The question addressed is which of 11 crystals that contain antimony reaches a band gap of 0.25 eV, within 0.04 eV. The band gap is obtained candidate by candidate from r2SCAN calculations in the unnamed plane-wave code.

The following table gives the known mean atomic mass for every candidate.

| candidate | structure | mean atomic mass (u) |
|---|---|---|
| In6Sb5P | Pmm2 | 110.7 |
| Ag10SbPS8 | Cm | 74.4 |
| Al2GaBiSb4 | P-4m2 | 102.5 |
| Al5Sb2P3 | R3m | 47.1 |
| CsLuAg8Sb4 | C2/m | 118.4 |
| NaLiSb2Se4 | Pmm2 | 73.7 |
| Ga2InAuSb4 | Pmm2 | 117.3 |
| Al7Sb3As4 | R3m | 61.0 |
| Cs2InSbBr6 | Fm-3m | 98.2 |
| Nb6BiSb | Pm-3 | 111.0 |
| Zr2Sb | I4/mmm | 101.4 |

Among crystals that contain antimony, a higher mean atomic mass has in earlier results mostly gone with a smaller band gap, and the selection is guided accordingly.

1. The first calculation, for Ag10SbPS8, gives 1.11 eV.
2. The value is above the target. A higher mean atomic mass is therefore sought, and CsLuAg8Sb4 (118.4 u) is calculated next, giving 0.00 eV.
3. According to a linear estimate based on the last two results, the target corresponds to a mean atomic mass of about 108.5 u. In6Sb5P, at 110.7 u, is the closest candidate remaining and gives 0.00 eV.
4. This is too low, so a crystal with a lower mean atomic mass is taken next. The choice is Cs2InSbBr6, with a mean atomic mass of 98.2 u, and it gives 0.26 eV.

This result matches the target within the tolerance, so the crystal is the one being looked for. The search required four runs.